Among 11 crystals of four elements, I looked for one with a formation energy of -0.9562 eV/atom (within 0.0900 eV/atom), calculating the candidates one after another with PBE in VASP 6.6.1.

For each candidate, the volume per atom is known from previous calculations and is shown below.

| candidate | structure | volume per atom (Å³) |
|---|---|---|
| Sr3Ni3SbAs2 | I4_1md | 22.7 |
| Bi3SbTe5Se | Cm | 35.3 |
| Ge2Sn2Pb3C3 | P3m1 | 22.6 |
| MgMn6Ga2Sn4 | P6/mmm | 16.8 |
| CaLi3MnN3 | R-3 | 10.9 |
| NbV2WO8 | P2/m | 11.0 |
| AgPbOF | P4/nmm | 16.0 |
| La2Zn3Fe2Pb | Cmcm | 21.4 |
| CaZr2PbO6 | Pmm2 | 14.8 |
| Cd5Hg5Se8S2 | Cm | 29.6 |
| CeCuAgGe2 | I-4m2 | 19.3 |

Earlier results for crystals of four elements show that those with a larger volume per atom mostly have a higher formation energy, which helps guide the choice of the next candidate.

Starting with Cd5Hg5Se8S2, the calculation gives -0.3968 eV/atom.

The result is too high, so a crystal whose volume per atom is smaller comes next. That is Ge2Sn2Pb3C3 (22.6 Å³), which gives 0.8681 eV/atom.

The result for Ge2Sn2Pb3C3 moved away from the target, against the rule of thumb, so the volume per atom is evidently not all that matters. The search continues regardless. As the result lies above the target, the search continues with NbV2WO8, where the volume per atom is smaller at 11.0 Å³, and obtains -2.3283 eV/atom.

Drawing a straight line through the two most recent results suggests a volume per atom near 16.0 Å³, so the next candidate is AgPbOF, with 16.0 Å³, which yields -0.9634 eV/atom.

That matches the target of -0.9562 eV/atom, and the search ends after four runs.